# Finding the biaxial strain in the (001) plane that gives HfTiSiGe (P2_1/m) a wanted volume per atom

We want the volume per atom of HfTiSiGe (P2_1/m) to come to 16.732 Å³, within 0.020 Å³, by changing the biaxial strain in the (001) plane. Calculations with r2SCAN in VASP show when it does. Keep in mind that runs can be done at 0, +0.8, +1.6 and +2.4 % and nowhere in between.

At 0 %, the first result is 16.444 Å³. The value is too low. Since stretching a crystal usually gives it more volume, the next setting to try is +1.6 %, which gives 16.736 Å³. The result is within the tolerance, so no more runs are needed. The search took two runs. For exactly 16.732 Å³, interpolation between the runs gives about +1.578 %.